The question is at which biaxial strain in the (0001) plane the density of Nb5MoC3N3 (P3m1) reaches 8.263 g/cm³, within 0.020 g/cm³. Calculations with r2SCAN in VASP answer it. The set of accessible settings is limited to -1.5, -0.75, 0, +0.75 and +1.5 %.

The search starts at 0 %. The result is 8.174 g/cm³. Status: the value is too low. Known relation: stretching a crystal usually lowers its density. Next setting: −1.5 %. Result: 8.356 g/cm³. By a straight line through the last two points, the target lies near −0.73 %. −0.75 % is the nearest setting available. It yields 8.264 g/cm³. The condition is fulfilled. No further runs are needed.